The exercise asked which of 13 crystals that contain niobium had a longitudinal speed of sound of 7.59 km/s, within 0.09 km/s. The longitudinal speed of sound was calculated with PET-OMat-S in UPET 0.3.1, one candidate at a time.

The table below listed the candidates with their mean atomic mass, which was known before the search began.

\begin{tabular}{lr}
\hline
candidate & mean atomic mass (u) \\
\hline
Ti3Nb3SnSb (R3) & 83 \\
NbN (rock salt) & 53 \\
ZrTiNb2N4 (R3m) & 48 \\
ZrTiNb2Si8 (C222) & 46 \\
LaNbC2 (R-3m) & 64 \\
Nb8AlNi2Si (P422) & 76 \\
HfNb4C2N3 (R3m) & 62 \\
TiTaNbC3 (I4mm) & 60 \\
TiNbCoSi2 (I-4m2) & 51 \\
Ti2NbMoSi4 (Pmm2) & 50 \\
HfNbWC3 (P3m1) & 82 \\
Nb3Ge (Pm-3n) & 88 \\
ZrNbN2 (P-3m1) & 53 \\
\hline
\end{tabular}

Among crystals that contain niobium, earlier results showed that the longitudinal speed of sound was mostly lower where the mean atomic mass was higher. The search followed this trend.

We began with ZrNbN2 and obtained 7.45 km/s.

The value lay below the target, so the search moved to a lower mean atomic mass. For TiNbCoSi2, with 51 u, the calculation gave 6.69 km/s.

The rule of thumb failed for TiNbCoSi2, whose result moved away from the target. Since mean atomic mass evidently did not settle the matter alone, we carried on. Since the value was below the target, the search moved to a lower mean atomic mass with ZrTiNb2Si8, at 46 u, which gave 7.76 km/s.

From the last two results, a linear estimate gave a mean atomic mass of about 47 u. Of those not yet calculated, ZrTiNb2N4 was nearest at 48 u. It gave 7.56 km/s.

This crystal fell within the tolerance, so the search was complete after four runs.